**Finding a target maximum zone-centre phonon frequency without LO shift among crystals that contain arsenic**

Finding which of the 11 crystals that contain arsenic has a maximum zone-centre phonon frequency without LO shift of 221.3 cm⁻¹, within 7.0 cm⁻¹, meant calculating the candidates one after the other, which I did with optB88-vdW in CP2K 2026.2.

For each candidate, the bulk modulus is known from earlier calculations. Here they are:

```json
[
  {"candidate": "AlAs (zinc blende)", "bulk modulus (GPa)": 67},
  {"candidate": "Al4As3P (P-43m)", "bulk modulus (GPa)": 71},
  {"candidate": "As2Te2Se (R-3m)", "bulk modulus (GPa)": 35},
  {"candidate": "AlInBiAs (P3m1)", "bulk modulus (GPa)": 42},
  {"candidate": "AlGa2As2P (I-4m2)", "bulk modulus (GPa)": 66},
  {"candidate": "AuSnAs (C2)", "bulk modulus (GPa)": 47},
  {"candidate": "In3As2P (I-4m2)", "bulk modulus (GPa)": 51},
  {"candidate": "Ca2AsBr (P-6m2)", "bulk modulus (GPa)": 33},
  {"candidate": "TaAs (WC type)", "bulk modulus (GPa)": 167},
  {"candidate": "InAs (zinc blende)", "bulk modulus (GPa)": 48},
  {"candidate": "GaIn2Sb2As (P3m1)", "bulk modulus (GPa)": 41}
]
```

The choice was guided by earlier results for crystals that contain arsenic, where those with a higher bulk modulus mostly also have a higher maximum zone-centre phonon frequency without LO shift.

To begin with I took In3As2P, which gave 285.6 cm⁻¹. That is too high, so next I took a crystal with a lower bulk modulus: Ca2AsBr, whose bulk modulus is 33 GPa. It gave 212.3 cm⁻¹. A straight line through the last two results puts the target at a bulk modulus of about 35 GPa. Of the crystals left, As2Te2Se comes nearest, at 35 GPa, and it gave 211.4 cm⁻¹. As2Te2Se did not behave as the rule of thumb suggested and moved the result away from the target. Evidently the bulk modulus is not the whole story, and I kept going. To bring the value up, the next candidate needed a higher bulk modulus, so I took GaIn2Sb2As (41 GPa), which gave 206.1 cm⁻¹. Against expectation, the value for GaIn2Sb2As drifted away from the target, a sign that the bulk modulus is not all that matters. I went on searching. Since the result was below the target, I moved to AuSnAs, with a higher bulk modulus of 47 GPa, and got 219.7 cm⁻¹. This is therefore the crystal the search was meant to find, reached after five runs.